## Searching crystals of space group Cc for a chosen band gap

A band gap of 1.851 eV, within 0.090 eV, is wanted from one of 14 crystals of space group Cc. Calculations with PBE in VASP 6.6.1 test the candidates one after another. The geometries come from an earlier relaxation with PBEsol.

We already have the mean atomic mass for all candidates. The table lists it.

```
candidate	mean atomic mass (u)
SiGe	50.36
AlGaInAs2P	65.39
AlInO3	37.96
Al3As2P	43.63
LiAsSe2	59.95
SnCO4	32.45
Fe2NiC	45.60
Ga2Se3	75.27
GeSeS	61.22
ZnSiS3	37.93
GaCuSeS	61.08
AlGaInN3	42.26
LiAgSe3C	60.62
TaNb2P3	76.61
```

For crystals of space group Cc, earlier results show that a higher mean atomic mass mostly goes with a smaller band gap. This guides the choice.

The first candidate is Ga2Se3. Its band gap comes out as 1.100 eV. This lies below the target. We move to a lower mean atomic mass and pick GeSeS (61.22 u). It gives 1.836 eV. This crystal fits. No further candidate is needed.